Screening crystals that contain copper for a target volume per atom

Among 9 crystals that contain copper, we look for one with a volume per atom within 0.30 Å³ of 11.33 Å³. Calculations with r2SCAN+D4 in the unnamed code are run for one candidate at a time. The following table gives the known mean atomic mass for each candidate.

```
candidate,structure,mean atomic mass (u)
GaCuSiO4,Cc,32
CuAgAs2S2,Pmn2_1,64
CuS,P4_2/mmc,48
GaInCu2O4,P-6m2,47
GaCuSe2,I-42d,73
CuSi2P3,Imm2,35
Cu8SeSO2,F-43m,54
Cu4SeO,P-43m,58
Li4CuAgSb2,R3m,55
```

In crystals that contain copper, as earlier results show, the volume per atom is mostly larger where the mean atomic mass is higher. This points to which candidate to take.

First, GaCuSe2 is calculated. The result is 21.53 Å³. This is too high, so the next candidate should have a lower mean atomic mass: CuSi2P3, with 35 u. It gives 17.66 Å³. The value exceeds the target, which points to a crystal with a lower mean atomic mass. GaCuSiO4 has 32 u, and its calculation gives 11.13 Å³. The search is therefore complete after three runs, and this crystal is the answer.